Adjustment of biaxial strain in the (001) plane to reach a prescribed density for GaAs (zinc blende)

Sought is the biaxial strain in the (001) plane at which GaAs (zinc blende) has a density of 5.00 g/cm³, within 0.01 g/cm³. Calculations with optB88-vdW in VASP are used. Results can be obtained at -1.5, 0, +1.5 and +3 % and at no intermediate or additional settings.

The calculation at 0 % yields 5.08 g/cm³.

It is known that stretching a crystal usually lowers its density. With the current value too high, +3 % was therefore chosen next, and 4.92 g/cm³ was obtained.

From a straight line through the last two results, the target is expected at about +1.5 %. The run at +1.5 %, the nearest possible, gives 5.00 g/cm³.

Since the target is reached within the tolerance, the search is complete.